YAlO3 (P3m1): choosing the biaxial strain in the (0001) plane to obtain a given mean nearest-neighbour distance

The question is at which biaxial strain in the (0001) plane the mean nearest-neighbour distance of YAlO3 (P3m1) reaches 1.972 Å, to within 0.001 Å. Calculations with VASP at the PBEsol level are used to answer it. Calculations are, however, available only at -1, 0, +1 and +2 %, so the answer must be drawn from these settings alone.

At 0 %, the calculation yields 1.964 Å. Because stretching a crystal usually moves its atoms apart, a value that is too low indicates which side of the range to explore. The next run, at +2 %, yields 1.980 Å. Taking the last two results to lie on a straight line gives an estimate of about +1.0 %, and the run is made at the nearest available setting, +1 %. It gives 1.972 Å. This agrees with the target of 1.972 Å to within the tolerance, and the search ends after three runs.